This entry searches 11 crystals with the rock-salt structure for a minimum direct gap of 5.71 eV, within 0.20 eV. Each candidate is calculated in turn with HSE06@PBE in GPAW. Before these calculations, each structure had been relaxed with PBEsol. For all candidates, the mean atomic mass is known in advance. It is listed here.

```
candidate  mean atomic mass (u)
LiCl                       21.2
NaH                        12.0
NaF                        21.0
NaI                        74.9
RbF                        52.2
TlBr                      142.1
CsBr                      106.4
AgCl                       71.7
YN                         51.5
MgO                        20.2
CdS                        72.2
```

Earlier data on crystals with the rock-salt structure link the mean atomic mass to the minimum direct gap. A higher mean atomic mass there mostly means a smaller minimum direct gap. This directs the search. The search starts with LiCl. The result is 7.83 eV. The result is above the target. The next candidate should have a higher mean atomic mass. RbF, at 52.2 u, gives 7.98 eV. The run for RbF went the wrong way. The mean atomic mass evidently does not settle the outcome by itself. As the value exceeds the target, a crystal with a higher mean atomic mass is chosen next. This is CsBr, at 106.4 u, and the result is 5.56 eV. This crystal is the match. The search took three runs.